Finding a crystal with a given volume per atom among crystals of space group R-3 that contain oxygen

To find which of 10 crystals of space group R-3 that contain oxygen reaches a volume per atom of 10.8 Å³ within 0.2 Å³, candidates are calculated in turn with MACE-MPA-0 in MACE.

The table below gives the known mean atomic mass of every candidate.

| candidate | mean atomic mass (u) |
|---|---|
| Li2ReMoO6 | 39.2 |
| La2YGaO6 | 53.2 |
| CdGeO3 | 46.6 |
| Li2TaVO6 | 34.2 |
| Al3InO6 | 29.2 |
| InAgGe2O6 | 46.4 |
| CdCuC2O6 | 29.6 |
| Ba2SrWO6 | 64.2 |
| Ir3WO8 | 74.0 |
| AlIn2RuO6 | 45.4 |

Previous work on crystals of space group R-3 that contain oxygen indicates that a higher mean atomic mass usually accompanies a larger volume per atom. This relation helps decide which candidate to try next.

The search starts with La2YGaO6. Its calculated volume per atom is 13.9 Å³.

The result lies above the target, so the next choice is Li2TaVO6, with a lower mean atomic mass of 34.2 u. This gives 10.3 Å³.

A straight line through the last two results puts the target at a mean atomic mass of about 36.8 u. Of the crystals left, Li2ReMoO6 comes nearest (39.2 u), and it gives 11.0 Å³.

Its result matches the target of 10.8 Å³ within the tolerance, so the search stops after three runs with this crystal.